Reaching a chosen density in NbWSeS3 (P3m1) by adjusting biaxial strain in the (0001) plane

Our aim is to tune the biaxial strain in the (0001) plane until the density of NbWSeS3 (P3m1) equals 7.0 g/cm³ within 0.1 g/cm³, with every step computed using PBE+D3(BJ) in GPAW. A run is possible at each of -2, -1, 0, +1 and +2 %, and these are the only settings we can use.

We begin at 0 %, where the calculation yields 6.7 g/cm³. The result up to this point is too low. It is known that stretching a crystal usually lowers its density, so the setting has to be shifted accordingly, and with -2 % the calculation gives 7.0 g/cm³. With this result inside the tolerance, the search stops, having taken two runs in total.